Tuning the mean nearest-neighbour distance of Cs2HgCl4 (P2_1) through the biaxial strain in the (010) plane

Sought is the biaxial strain in the (010) plane at which Cs2HgCl4 (P2_1) has a mean nearest-neighbour distance of 2.745 Å (within 0.002 Å). Calculations with PBEsol in VASP are used for this. Runs can be performed at the following settings only: -1.6, -0.8, 0, +0.8 and +1.6 %.

A starting run at 0 % yields 2.758 Å. It is known that stretching a crystal usually moves its atoms apart. With the current value too high, the search was therefore moved to -0.8 %, which gave 2.750 Å. Linear estimation from the last two runs points to about -1.30 %, so -1.6 % is used as the nearest setting. This yields 2.744 Å. With this, the target of 2.745 Å is met within the tolerance, and the search is ended.